The aim is to find which of 8 crystals that contain europium has a maximum atomic spin moment of 6.80 μB, to within 0.01 μB. The maximum atomic spin moment is calculated for one candidate at a time with PBE+U in VASP.

The volume per atom of each candidate, known from earlier calculations, is listed below.

```json
[
  {"candidate": "EuAl8Fe4 (I4/mmm)", "volume per atom (Å³)": 15.0},
  {"candidate": "Eu3Y7Cd3Rh (P6_3/mmc)", "volume per atom (Å³)": 30.1},
  {"candidate": "Eu6TlFeNi (Immm)", "volume per atom (Å³)": 33.0},
  {"candidate": "EuIn4Ni (P2_1/m)", "volume per atom (Å³)": 23.7},
  {"candidate": "Eu2MgGa2 (P4/mbm)", "volume per atom (Å³)": 28.0},
  {"candidate": "EuAl2Fe3 (P6/mmm)", "volume per atom (Å³)": 16.4},
  {"candidate": "Eu6Ir2N6O (R-3)", "volume per atom (Å³)": 17.8},
  {"candidate": "EuCu2Sb2 (P4/nmm)", "volume per atom (Å³)": 22.7}
]
```

Earlier results for crystals that contain europium show that those with a larger volume per atom mostly have a larger maximum atomic spin moment, which guides the choice of candidate.

The first candidate is EuIn4Ni, with a maximum atomic spin moment of 6.73 μB.

The result falls short of the target, so a crystal with a larger volume per atom is needed. Eu3Y7Cd3Rh, with 30.1 Å³, gives 6.80 μB.

This crystal is therefore the one that was looked for, and no further candidates need checking.